Target: a mean nearest-neighbour distance of 2.0813 Å ± 0.0007 Å for HfO2 (rutile). Setting varied: biaxial strain in the (001) plane. Method: PBEsol, run in VASP. The accessible settings are limited to -0.8, 0, +0.8 and +1.6 %.

The first run, at 0 %, gives 2.0757 Å. So far the value is too low, and stretching a crystal usually moves its atoms apart. Hence the next run uses +1.6 %. Result: 2.0809 Å. The result is close enough to 2.0813 Å, and the search is complete after two runs.